How we picked a crystal by its shear modulus from crystals that contain oxygen

Here the task was to find, among 11 crystals that contain oxygen, a crystal with a shear modulus of 98.51 GPa (tolerance 3.00 GPa). We worked through them one by one with PBEsol calculations in Quantum ESPRESSO. The table below gave the formation energy for every candidate, taken from earlier calculations.

```
candidate          formation energy (eV/atom)
Ca2ScNbO6 (Pmm2)                      -3.1109
Sr2TaGaO6 (Fm-3m)                     -2.8715
ScInSi2O7 (C2)                        -2.8037
KNaTaNbO6 (Pmmm)                      -2.6536
KBa2BrO6 (Fm-3m)                      -1.4530
MgAs2O6 (C2/m)                        -1.4536
ZrGeO4 (I-4m2)                        -2.5251
HfGeO4 (I4_1md)                       -2.6005
Mg4SiPbO8 (F-43m)                     -2.3407
HfSiO4 (I4_1/amd)                     -3.3116
K2IBrO6 (R3m)                         -0.8776
```

Earlier results for crystals that contain oxygen showed that those with a higher formation energy mostly had a lower shear modulus. We used that to guide the choice.

The first candidate was MgAs2O6, and its shear modulus came out as 35.46 GPa. With the result below the target, we chose Sr2TaGaO6, which had a lower formation energy at -2.8715 eV/atom, and got 99.21 GPa. So this was the crystal we had been looking for.